Finding the strain along [001] under uniaxial stress that gives ZrGeTe (P4/nmm) the wanted transverse strain

We want to find the strain along [001] under uniaxial stress at which ZrGeTe (P4/nmm) has a transverse strain of 0.58 %, give or take 0.07 %. To find it, we run PBE+D3(BJ) in GPAW 26.7.0. The set of possible runs is limited to -2.4, -1.2, +1.2 and +2.4 %.

Starting at +1.2 %, the result is −0.45 %. The current value is too low. It is known that a crystal that is stretched in one direction usually shrinks across it. Following that, the next setting is −2.4 %, with a result of 0.54 %. That is within the tolerance, so the search ends here, after two runs.